The band gap of YScAl2O6 (P-3m1) depends on the biaxial strain in the (10-10) plane. We seek the setting that gives 3.829 eV, within 0.006 eV, using calculations with PBE in VASP. Only the settings -0.5, 0, +0.5 and +1 % may be used for runs. Intermediate values are not accessible.

Starting at +0.5 %, we obtain 3.789 eV. The result lies below the target. To learn in which direction to move, we make a second run at -0.5 % and obtain 3.847 eV. A straight line through the last two runs reaches the target at about -0.19 %. The nearest available setting is 0 %, which gives 3.819 eV. We conclude that the target of 3.829 eV cannot be met with the available settings. It falls between the results for -0.5 % and 0 %, neighbours in the list, and both miss the tolerance. The closest result, 3.819 eV, belongs to 0 %. A linear fit between the two points reaches the target at about -0.18 %.

The following table gathers the runs just described, arranged in the order in which they were performed.

\begin{tabular}{lr}
\hline
strain (\%) & band gap (eV) \\
\hline
0.5 & 3.789 \\
-0.5 & 3.847 \\
0 & 3.819 \\
\hline
\end{tabular}